The task is to find which of 14 crystals of space group R3m reaches an effective hole mass of 0.441 mₑ ±0.070 mₑ. Candidates are run one by one with PBEsol in FLEUR. Previous calculations provide the minimum direct gap for each candidate, listed below.

| candidate | minimum direct gap (eV) |
|---|---|
| MgZnSe2 | 1.57 |
| InAlN2 | 0.83 |
| Cd2SeS | 0.61 |
| ZnHgS2 | 0.35 |
| ScZnInO4 | 1.82 |
| Zn2PI | 0.80 |
| MgCdTe2 | 1.27 |
| Zn2AsI | 0.30 |
| ZrGe2SnO6 | 2.75 |
| Be3CdSe3S | 2.53 |
| TiSiC2 | 1.36 |
| LuScO3 | 3.29 |
| B2SbAs | 1.41 |
| HfGeN2 | 1.37 |

For crystals of space group R3m, previous calculations show minimum direct gap and effective hole mass mostly rising together: a larger minimum direct gap, a larger effective hole mass. The choice follows from that.

The first candidate is MgCdTe2, with an effective hole mass of 0.255 mₑ. Fell short. Next, MgZnSe2, whose minimum direct gap is larger at 1.57 eV, gives 0.299 mₑ. A straight line through the last two results puts the target at a minimum direct gap of about 2.54 eV. Closest among those left is Be3CdSe3S (2.53 eV), which gives 0.465 mₑ. That is the one, so no further candidates need to be checked.